Pressure as a handle on the mean nearest-neighbour distance of ZnS (zinc blende)

Which pressure gives ZnS (zinc blende) a mean nearest-neighbour distance of 2.2623 Å, within 0.0040 Å? Calculations with PBEsol in VASP will tell us. The runs available to us cover 0, 2.5, 5, 7.5 and 10 GPa, and nothing in between.

We start at 0 GPa and get 2.3204 Å. With the value too high, and given that pressure usually brings the atoms closer together, the next setting to try is 5 GPa. It gives 2.2778 Å. From a linear estimate based on the last two runs, the target should be near 6.8 GPa, so the next run is at 7.5 GPa, the nearest available, giving 2.2598 Å. Here the result is inside the tolerance, and the search is done after three runs.